At which strain along [11-20] under uniaxial stress does TiSiC2 (P6_3mc) have a volume per atom of 11.78 Å³? Tolerance 0.01 Å³. Runs use r2SCAN in VASP. Settings are limited to -1.5, -0.75, 0, +0.75 and +1.5 %. Other values cannot be run.

Initial setting -1.5 %. Got 11.61 Å³.
Value too low at this point. Stretching a crystal usually gives it more volume, so we try -0.75 % next. The run gives 11.66 Å³.
A line through the last two points hits the target near +1.05 %. Closest option is +0.75 %. Got 11.76 Å³.
Good direction. Not enough. Tried +1.5 %: 11.81 Å³.
The search ends here. The results for +0.75 % and +1.5 % bracket 11.78 Å³, but both miss the tolerance. +0.75 % comes closest with 11.76 Å³. A line through the two results hits 11.78 Å³ near +1.05 %.

Run list, oldest first:

```
strain (%)  volume per atom (Å³)
-1.5                       11.61
-0.75                      11.66
0.75                       11.76
1.5                        11.81
```